Which of these 10 films that contain magnesium has an electron affinity of 3.9 eV, to within 0.1 eV? We find out by calculating candidates one after another with PBEsol in VASP 6.6.1.

From earlier calculations, the candidates have the following values of band gap:

```
candidate           crystal structure                     film  band gap (eV)
MgO2(11-20)                      R-3m                    7.9 Å           2.22
Mg3ZnO4(110)                        –  12 Å, Zn at the surface           1.28
MgZn2Te2Se(010)                  Imm2                    8.6 Å           1.49
Mg4CdS5(100)                    I-4m2                    4.0 Å           2.92
Mg5ZnO6(100)                        –  13 Å, Mg at the surface           3.17
MgZn2O3(11-20)                   P3m1                    8.1 Å           1.67
MgO(110)                    rock salt                   22.3 Å           2.18
K2MgCl4(100)                   I4/mmm                   12.3 Å           4.41
MgTaNbO6(100)                 P-42_1m                    4.7 Å           3.06
Mg3Zn2CdTe6(10-10)               P31m                    6.7 Å           2.28
```

For films that contain magnesium, earlier results point to a trend: as the band gap goes up, the electron affinity mostly goes down. So a larger band gap suggests a smaller electron affinity, and we pick accordingly.

First up is Mg3ZnO4(110), with an electron affinity of 4.5 eV.

Above target, so on to MgZn2O3(11-20), where the band gap is larger (1.67 eV). It gives 4.0 eV.

That matches the target of 3.9 eV, and the search ends with this crystal.